Search among crystals that contain selenium for a target formation energy

Among 12 crystals that contain selenium, a formation energy of -0.611 eV/atom, within 0.030 eV/atom, is sought. Each candidate is calculated in turn with LDA in the unnamed code.

Known mean atomic mass of the candidates:

```
candidate            mean atomic mass (u)
Re2TeSe2S (P3m1)                    115.0
Sn2Se3S (P3m1)                       84.4
InAg3Se2 (Pmmm)                      99.4
Pt2Se3S (P3m1)                      109.9
V2CuSe4 (spinel)                     68.8
Hg6TeSe3S2 (P3m1)                   136.0
Sc3BiTe5Se (Cm)                     106.1
ZnPt2Se3 (P-3m1)                    115.4
Mn2SeO (I-4m2)                       51.2
Ge2SnPbSe4 (P4/mmm)                  98.4
TaNbW2Se4S4 (P-6m2)                  90.5
Cd2HgSeS2 (Cm)                       94.8
```

Among crystals that contain selenium, those with a higher mean atomic mass have mostly had a higher formation energy in earlier results, and the search uses this.

Starting with Pt2Se3S gives a formation energy of -0.447 eV/atom.

This is too high, so the next candidate has a lower mean atomic mass: Ge2SnPbSe4, with 98.4 u. It gives -0.296 eV/atom.

The result for Ge2SnPbSe4 moved away from the target, against the rule of thumb, so mean atomic mass is not all that counts. Since the result was too high, the next candidate was chosen with a lower mean atomic mass. This was Sn2Se3S (84.4 u), which gave -0.371 eV/atom.

Too high. Next is a crystal with a lower mean atomic mass: V2CuSe4, at 68.8 u. It gives -0.538 eV/atom.

This is too high, so the next candidate has a lower mean atomic mass: Mn2SeO, with 51.2 u. It gives -0.599 eV/atom.

The result is within the tolerance. This crystal is the one sought, found after five runs.